Searching crystals of space group I-4 for a target band gap

Using the unnamed code with r2SCAN+D3(BJ)-ATM, we go through 13 crystals of space group I-4, one at a time, to find a band gap of 1.441 eV within 0.100 eV. The table below lists the volume per atom for every candidate, taken from earlier calculations.

```
candidate    volume per atom (Å³)
MgCdSi2P4                    20.8
AlGaSe5                      24.5
BaLiAgGeSe4                  25.8
HfTiGe2O8                     9.8
ZnCuAgSnS4                   21.0
YV2AlO8                      10.5
LuYV2O8                      11.5
Ag2AsPN4                     11.8
Mg2VGaP4                     21.8
Hg2GeSnAs4                   26.6
MgZnSiGeP4                   20.2
SrCdSn2P4                    27.5
ZnAg2SnS4                    22.7
```

Among crystals of space group I-4, a larger volume per atom has mostly gone with a smaller band gap in earlier results, which helps us decide what to try.

The first candidate is AlGaSe5, with a band gap of 1.956 eV.

We need to come down, so we try a larger volume per atom: SrCdSn2P4 at 27.5 Å³, which gives 0.528 eV.

From a straight line through the last two points, the target should sit at a volume per atom of about 25.6 Å³. BaLiAgGeSe4, at 25.8 Å³, is the closest one left and gives 1.131 eV.

This search ends without a hit. The guiding rule, together with the three runs made, suggests a volume per atom somewhere from 24.5 Å³ to 25.8 Å³, yet every candidate left to try sits outside that range. The nearest value came from BaLiAgGeSe4, at 1.131 eV.